## Exercise: setting the volume per atom of KMgF3 (cubic perovskite) by changing the biaxial strain in the plane normal to [111]

We want to know at which biaxial strain in the plane normal to [111] the volume per atom of KMgF3 (cubic perovskite) comes to 12.56 Å³, allowing 0.02 Å³ either way. PBEsol calculations in the unnamed plane-wave code will tell us. The settings you can choose from are -2.5, -2, -1.5, -1, -0.5 and 0 %, and nothing in between can be run.

We start at −1.5 % and get 12.46 Å³.

The current value is too low. We know that stretching a crystal usually gives it more volume. That points to 0 % as the next setting, and it gives 12.72 Å³.

From a straight line through the last two points, the target should lie near −0.92 %. The closest setting we can use is −1 %, and there the result is 12.55 Å³.

We are within the tolerance now, so the search stops here after three runs.

To keep track, every run mentioned above is listed here in the order in which it was made.

| strain (%) | volume per atom (Å³) |
|---|---|
| −1.5 | 12.46 |
| 0 | 12.72 |
| −1 | 12.55 |